Selecting among crystals of space group I4/mmm by effective electron mass

Among 9 crystals of space group I4/mmm, one with an effective electron mass of 0.855 mₑ, within 0.010 mₑ, is sought. Calculations use PBE in CP2K, one candidate per run. Geometries come from an earlier relaxation with PBEsol.

The table lists the band gap of every candidate, taken from earlier calculations.

```json
[
  {"candidate": "NaLi4F5", "band gap (eV)": 8.0},
  {"candidate": "Li2PtH4", "band gap (eV)": 1.7},
  {"candidate": "RbKLa2Mg4O8", "band gap (eV)": 1.0},
  {"candidate": "Ba3Pb2O7", "band gap (eV)": 0.5},
  {"candidate": "Cs2GePbI4Br2", "band gap (eV)": 0.5},
  {"candidate": "Mg2ZnO3", "band gap (eV)": 2.4},
  {"candidate": "Ba4As2O", "band gap (eV)": 0.7},
  {"candidate": "Li3IBr2", "band gap (eV)": 4.4},
  {"candidate": "Li2Ta2PbO7", "band gap (eV)": 2.3}
]
```

Earlier results for crystals of space group I4/mmm mostly pair a larger band gap with a larger effective electron mass. The next candidate is chosen on that basis. Starting with Cs2GePbI4Br2, the calculated effective electron mass is 0.086 mₑ. The value is too low. NaLi4F5, whose band gap is larger at 8.0 eV, gives 0.848 mₑ. That meets the target within the tolerance. This crystal is the one sought, and the search ends here.